The task is to find the share of Se replaced by S that gives CdSe (zinc blende) a lattice parameter a of 5.9136 Å within 0.0100 Å. Each run is a revPBE+D3(BJ) calculation in CP2K. Calculations can only be done at 0, 25, 50, 75 and 100 %.

A first calculation at 50 % returns 5.9712 Å. The result lies above the target, so a second point is needed to find the direction. At 75 % the value is 5.9079 Å. That meets the target within the tolerance, and the search ends there.